A density of 3.8 g/cm³, with a tolerance of 0.1 g/cm³, is to be found among 14 crystals that contain oxygen. Each candidate is calculated separately with PBEsol in VASP 6.6.1. Values of mean atomic mass are known in advance for all candidates and are shown below.

```
candidate           mean atomic mass (u)
Na3AuO3 (P4_2/mnm)                 44.85
ZnCdGeO4 (Pmc2_1)                  44.92
AlBiO3 (R32)                       56.79
ScInGeO (R-3m)                     62.10
Sc3AlO6 (Pm)                       25.78
ZnCdO2 (R-3m)                      52.45
SnC2O6 (C2)                        26.53
HfSiO4 (C2/m)                      45.10
RbHf2InO6 (P4/mmm)                 65.33
Zr2HfSn3O9 (Cmmm)                  57.40
LaTaO4 (C2/m)                      63.98
Sr2NbRuO6 (P4/mmm)                 46.52
ScTaVAlO8 (I-4)                    35.99
CaMnZnO4 (I4mm)                    32.06
```

Earlier results for crystals that contain oxygen indicate that those with a higher mean atomic mass mostly have a higher density, and the choice was guided by this.

Starting with Na3AuO3, a value of 5.2 g/cm³ is found. As the result is above the target, CaMnZnO4 was chosen next for its lower mean atomic mass (32.06 u). This gives 5.0 g/cm³. The value is too high. A candidate with a lower mean atomic mass, Sc3AlO6 at 25.78 u, was calculated next and yields 3.7 g/cm³. With the target of 3.8 g/cm³ matched within tolerance, the search ends at this crystal after three runs.